At what biaxial strain in the (10-10) plane does the mean nearest-neighbour distance of K2CaC2O6 (R-3m) come to 1.634 Å, within 0.001 Å? This is settled by calculations with CP2K using LDA. Because runs can be performed only at -3, -2, -1 and 0 %, the discussion that follows is confined to these settings.

The first run, at -1 %, gives 1.640 Å.

The result so far was too high, and since stretching a crystal usually moves its atoms apart, the next run used -2 %, which gave 1.634 Å.

The result is therefore close enough to the target, and the search concluded after two runs.